# Finding the share of Ca replaced by Cd that gives CaF2 (fluorite) a target density

For CaF2 (fluorite) we ask which share of Ca replaced by Cd gives a density of 3.3 g/cm³ within 0.2 g/cm³. The answer comes from a series of PET-OMAD-S calculations carried out in UPET. Keep in mind that runs are possible only at 0, 25, 50, 75 and 100 %.

The starting run at 75 % comes out at 5.6 g/cm³.

The value is above the target, but one run does not show the direction. So we try 25 %, which gives 4.0 g/cm³.

Drawing a straight line through the last two points, we expect the target at about 3 %. At 0 %, the nearest setting we can use, the result is 3.3 g/cm³.

This is close enough to 3.3 g/cm³, so the search is complete after three runs.

The following table summarises the runs discussed so far, from first to last.

```json
[
  {"share replaced (%)": 75, "density (g/cm³)": 5.6},
  {"share replaced (%)": 25, "density (g/cm³)": 4.0},
  {"share replaced (%)": 0, "density (g/cm³)": 3.3}
]
```